This entry seeks, among 12 crystals that contain ruthenium, one with a Debye temperature of 423 K, within 8 K. The Debye temperature is calculated for one candidate at a time with SevenNet-0 in SevenNet. Each candidate's mean nearest-neighbour distance, taken from earlier calculations, is shown in the following table.

```
candidate             mean nearest-neighbour distance (Å)
AlGaCoRu (P4mm)                                     2.510
Co4Rh3Ru5 (C2)                                      2.574
TiTaCo2Rh2Ru2 (Pmmm)                                2.665
Co4RuMo3 (C2)                                       2.399
Al4CoNi2Ru (R-3m)                                   2.492
Sr2RuPbO6 (P4/mmm)                                  2.199
NiRuSi4 (R-3m)                                      2.372
TiIr2RuO8 (Cmm2)                                    1.975
Ca2TiRuO6 (Fm-3m)                                   2.108
Ca2LuRuO6 (C2/m)                                    2.074
CoNiRu2 (P-6m2)                                     2.531
Nb2CuRu (Cmmm)                                      2.781
```

In earlier results for crystals that contain ruthenium, crystals whose mean nearest-neighbour distance is larger mostly had a lower Debye temperature. The search follows this rule within the family. The search opens with NiRuSi4, whose Debye temperature comes out as 113 K. The value is below the target. A candidate with a smaller mean nearest-neighbour distance, TiIr2RuO8 at 1.975 Å, gives 422 K. That value meets the target of 423 K, so this crystal is the one looked for.